**Searching over biaxial strain in the (001) plane for a target band gap in Al2O3 (C2/m)**

Here we search for one setting. What biaxial strain in the (001) plane brings the band gap of Al2O3 (C2/m) to 4.706 eV? We accept any result within 0.020 eV. The runs use the unnamed code with PBEsol. We can only run the calculation at a fixed set of settings. These are -4.5, -3, -1.5 and 0 %.

Our starting point is 0 %. There the value is 4.543 eV.
The first run sat at the edge of the available settings. Its result was too low, so every remaining candidate lies on one side. We try −1.5 % and get 4.695 eV.
This is within the tolerance, and the search ends. In total we made two runs.